# Finding the thickness of a film with (100) faces that gives TeSe5 (C2) a target ionisation energy

At what thickness of a film with (100) faces does TeSe5 (C2) reach an ionisation energy of 5.67 eV, to within 0.01 eV? Calculations with r2SCAN in VASP 6.6.1 can settle this. The crystal structures were relaxed beforehand with PBEsol, not with the method used for these values. For this one, runs can be done at 5.3, 10.5, 15.8 and 21.1 Å and nowhere in between.

I started at 10.5 Å, which gives 5.93 eV.

Too high, but a single run doesn't show the trend. A second run at 5.3 Å gives 5.97 eV.

That step went the wrong way, so the next run is on the other side, at 15.8 Å. It gives 5.71 eV.

Right direction, not far enough yet. The run at 21.1 Å gives 5.67 eV.

That is within the tolerance, so the search stops here.